This search runs through 15 crystals that contain silicon, one PBEsol calculation in Quantum ESPRESSO at a time, until a band gap of 1.848 eV, within 0.080 eV, turns up. A prior relaxation with r2SCAN fixes the crystal structures used here.

The search can draw on the mean atomic mass, known for all candidates and listed below.

```
candidate	structure	mean atomic mass (u)
SiSn	CsCl type	73
SiC	wurtzite	20
Si7C	R3	26
VMoSi2Ge2	F222	58
PtRuSiGe	P2_1	99
Si5Ge4SnC2	Cm	48
SiGe3O8	Pmmm	31
HfSiC2	P3m1	58
HfSiO4	Cmmm	45
HfTi3Si4	Pm	54
Ca2Si	antifluorite	36
ZrSiC2	P3m1	36
TiSiC2	P3m1	25
SiC	P3m1	20
OsSi	P2_13	109
```

The search draws on a trend in earlier results for crystals that contain silicon. Those with a higher mean atomic mass mostly show a smaller band gap. The search starts with HfTi3Si4. Its band gap is 0.000 eV. To raise the value, we try SiC (P3m1), with a mean atomic mass of 20 u, which is lower. It returns 1.862 eV. This is the crystal the search is after, found after two runs.